We search for the thickness of a film with (100) faces at which the surface energy of HfO2 (P4_2/nmc) reaches 1.62 J/m² within 0.02 J/m², computing each run with PBEsol in GPAW with local orbitals. We restrict the calculations to the settings 3.6, 7.1, 10.7 and 14.2 Å, since the setup admits no others.

The first run, at 3.6 Å, gives 1.26 J/m². The value from the first run is too low. That run used an extreme setting, so the search moves to the one side left open and tries 7.1 Å. The result is 1.50 J/m². Since the last step helps but does not reach the target, we move on to 14.2 Å and find 1.71 J/m². Since the results at 7.1 Å and 14.2 Å bracket the target, we choose 10.7 Å, which lies in between, and obtain 1.62 J/m². This is close enough to the target of 1.62 J/m², and the protocol ends after four runs.

We collect every run from the steps above in the following table, in the order of execution.

<table>
<tr><th>thickness (Å)</th><th>surface energy (J/m²)</th></tr>
<tr><td>3.6</td><td>1.26</td></tr>
<tr><td>7.1</td><td>1.50</td></tr>
<tr><td>14.2</td><td>1.71</td></tr>
<tr><td>10.7</td><td>1.62</td></tr>
</table>